**Matching a target band gap among crystals that contain aluminium**

Here we search 9 crystals that contain aluminium for a band gap of 0.64 eV, to within 0.06 eV. Each candidate is calculated in turn with LDA, using SIESTA. Before these calculations, the crystal structures were relaxed with HSE06. Already known for all candidates is the mean atomic mass, listed below.

```
candidate   structure  mean atomic mass (u)
AlGaAu2Se4        I-4                   101
AlCu2BS4          I-4                    37
Mg2AlAgS4       I-42m                    39
Sr2NbAlO6      P4/mmm                    39
AlGaAg2Se4        I-4                    79
AlWO4            C2/m                    46
Mg2AlAgS4        Aem2                    39
AlGaCu2Te4        I-4                    92
Mg2AlAgS4        Ama2                    39
```

In earlier results for crystals that contain aluminium, a smaller band gap mostly came with a higher mean atomic mass, so the mean atomic mass serves as a guide. For the first candidate, AlWO4, the calculated band gap is 1.04 eV. Too high, so the next pick has a higher mean atomic mass. That is AlGaAg2Se4, at 79 u, and it comes out at 0.74 eV. A linear estimate from the last two results points to a mean atomic mass of about 90 u. The closest remaining candidate is AlGaCu2Te4 (92 u), which gives 0.65 eV. This crystal meets the target, so the search is done.